Using PBEsol in GPAW 26.7.0, I calculate the formation energy of 11 crystals of space group P1 one by one until one comes to -0.912 eV/atom, within 0.090 eV/atom. For each candidate I already have the mean atomic mass, shown in the table below.

| candidate | mean atomic mass (u) |
|---|---|
| Li2AlGaTe2Se2 | 65.5 |
| Pd4TeSe3S4 | 76.5 |
| ZnCd3Si2Ge2O12 | 39.8 |
| Li2Sb2Se3S | 65.8 |
| TaNbPN | 79.7 |
| Y2Sc2InN5 | 45.3 |
| Ag2Au3Pt5 | 178.2 |
| Li6Sb2SeS5 | 37.5 |
| ZrSiGeSnO8 | 36.6 |
| LuYSiGeO7 | 43.3 |
| Ta3Al2SiC5 | 62.3 |

Among crystals of space group P1, earlier results show that a higher mean atomic mass mostly comes with a higher formation energy. So I use the mean atomic mass to decide which candidate to try.

The first candidate is ZrSiGeSnO8, and its formation energy comes out as -2.227 eV/atom. This is too low, so I take a crystal with a higher mean atomic mass next: TaNbPN, whose mean atomic mass is 79.7 u. It gives -0.843 eV/atom. This is the crystal I was after, which ends the search.